**Searching crystals of four elements for a target effective hole mass**

Calculations with GPAW 26.7.0 at the PW91 level are applied to 11 crystals of four elements, one at a time, to find a crystal whose effective hole mass is 2.03 mₑ within 0.10 mₑ. The structures had been optimised beforehand with PBEsol, a different method from that of the present calculations.

The band gap of each candidate is known from earlier calculations and is listed in the following table.

\begin{tabular}{lrr}
\hline
candidate & structure & band gap (eV) \\
\hline
AlGa2As2P & I-4m2 & 1.350 \\
Sc2AsPO8 & I-4m2 & 4.010 \\
TaNbAg2O6 & R3 & 1.660 \\
ScInCu2O4 & P312 & 1.306 \\
ScAlInN3 & I4mm & 0.819 \\
AlGaIn2S6 & P-6m2 & 0.380 \\
AlGaInP3 & Imm2 & 1.512 \\
Al2In2SbP3 & Amm2 & 0.568 \\
Al2CdTe2Se2 & P1 & 0.490 \\
Si2GeSnO8 & Pmmm & 2.155 \\
ZnCdC2O6 & R-3 & 3.341 \\
\hline
\end{tabular}

Among crystals of four elements, earlier results indicate that a larger band gap mostly goes together with a larger effective hole mass, which served as a guide in selecting the next candidate. Beginning with AlGaInP3, one obtains an effective hole mass of 0.24 mₑ. Too low a result leads next to ZnCdC2O6, whose band gap of 3.341 eV is larger, and the calculation gives 1.71 mₑ. Drawing a straight line through the two most recent results places the target at a band gap of roughly 3.739 eV, which leads to Sc2AsPO8 (4.010 eV) and a result of 2.85 mₑ. Taken together, the results obtained so far and the rule that guided the search place the desired crystal at a band gap between 3.341 eV and 4.010 eV, yet none of the untried candidates falls within that window. The closest value came from ZnCdC2O6, at 1.71 mₑ.